## Finding a wanted formation energy among crystals of four elements

In this section I look among 10 crystals of four elements for one whose formation energy is -1.80 eV/atom, to within 0.07 eV/atom. Each candidate was calculated in turn with HSE06, using VASP 6.6.1.

From earlier calculations, the mean nearest-neighbour distance of each candidate is already known. I list these values in the following table.

| candidate | mean nearest-neighbour distance (Å) |
|---|---|
| LaAlCu2O4 (C2/m) | 1.90 |
| SrBiAsS6 (P312) | 2.45 |
| GaCdSbSe (R3m) | 2.57 |
| CaSn2PbO6 (P4/mmm) | 2.19 |
| Al3GaTe2S4 (Cm) | 2.34 |
| Li8ZrSnO8 (Amm2) | 1.95 |
| In2Cu2Te3S (C2) | 2.48 |
| KLiHgTe2 (I-4m2) | 3.05 |
| ZnCdPbSe3 (P3m1) | 2.63 |
| AlAgHg2S4 (I-42m) | 2.38 |

Among crystals of four elements, a larger mean nearest-neighbour distance has mostly gone together with a higher formation energy in earlier results, and I let this guide my choice.

The search starts with ZnCdPbSe3. Its formation energy is -0.62 eV/atom. As the value is too high, I went on to CaSn2PbO6, whose mean nearest-neighbour distance of 2.19 Å is smaller. The calculation gives -1.78 eV/atom. The search is over: this is the crystal that meets the target of -1.80 eV/atom.